## Tuning the volume per atom of CoNi5O6 (P-3m1) through the biaxial strain in the (0001) plane

The task was to set the biaxial strain in the (0001) plane so that CoNi5O6 (P-3m1) had a volume per atom of 8.720 Å³, within 0.010 Å³. Calculations with PBEsol in GPAW 26.7.0 answered it. The answer had to come from runs at -1.2, 0, +1.2 and +2.4 %. Those were the only settings allowed.

A first run at 0 % came out at 8.799 Å³.

So far the result was too high. It is known that stretching a crystal usually gives it more volume. That pointed to −1.2 % as the next setting. The run gave 8.723 Å³.

The run at −1.2 % gave 8.723 Å³ and met the target. We stopped after two runs.